## Screening crystals of space group I-4 for a wanted value of the formation energy

Target: a formation energy of −0.8307 eV/atom, within 0.0100 eV/atom, among 11 crystals of space group I-4. Method: HSE06 in the unnamed code, one candidate per run. The following table lists the candidates with their mean atomic mass, which is known beforehand.

```
candidate    mean atomic mass (u)
LiCdAgSiS4                     48
CuAgHgSnSe4                   101
TlCu2BSe4                      82
GaCu2BSe4                      65
ZnCu2PbSe4                     89
InCu2BSe4                      71
ZnAlGaSiAs4                    61
CdAgAuSiS4                     72
CuAgHgSiTe4                   114
AlCu2BSe4                      60
MgBeSi2As4                     49
```

A guide for the search comes from earlier results for crystals of space group I-4. Within this group, a higher mean atomic mass mostly goes with a higher formation energy. The first run is for TlCu2BSe4 and gives −0.2583 eV/atom. Since the value is too high, the next crystal should have a lower mean atomic mass. The choice is MgBeSi2As4, at 49 u, and it yields −0.3093 eV/atom. Because the last result exceeds the target, LiCdAgSiS4 is taken next for its lower mean atomic mass of 48 u. Its result is −0.8360 eV/atom. This crystal is the one that was looked for, so the search ends here.